The aim is to find the thickness of a film with (110) faces that brings the minimum direct gap of ZnS (zinc blende) to 2.560 eV, within a tolerance of 0.030 eV. The calculations are carried out with PBE in CP2K. Structural relaxation was carried out separately, with PBEsol, before the present calculations. Only the settings 3.8, 7.6, 11.4 and 15.1 Å were available for the calculations.

The series began at 15.1 Å, with a result of 2.372 eV.

Because the first run was made at the extreme setting and its result was too low, the search can proceed in one direction only. The run at 7.6 Å followed and gave 2.540 eV. The target is thus met within the tolerance, and the search concludes.